For HfSe2 (single layer), the aim is an ionisation energy of 6.701 eV, within 0.050 eV, and the share of Se replaced by S needed for it is sought through calculations with HSE06 in VASP 6.6.1. The crystal structures had been relaxed with PBEsol before these calculations. Runs could be performed at 0, 16.7, 66.7, 83.3 and 100 % and at no other settings.

The first run, at 0 %, gives 5.951 eV.

With the first run placed at the extreme end of the range and its result too low, the search could only move in one direction. 16.7 % was therefore tried next, giving 6.087 eV.

The direction was right, the distance not. At 83.3 %, further along, the value is 6.698 eV.

That result is within the tolerance, and no further runs were needed.